This page records a search for the pressure that gives CaTi2O5 (Pmmn) a density of 3.92 g/cm³, within 0.04 g/cm³. All runs were made with PBE in GPAW. Only the settings 0, 5, 10 and 15 GPa can be used for the runs.

At 0 GPa, a value of 3.34 g/cm³ is found in the first run. It is known that pressure raises the density. With the current value too low, the search was therefore moved to 5 GPa, which gave 3.64 g/cm³. About 9.7 GPa is obtained as a linear estimate from the last two runs. 10 GPa is the nearest setting available, and 3.90 g/cm³ is found there. With this, the target of 3.92 g/cm³ is met within the tolerance, and the search is ended.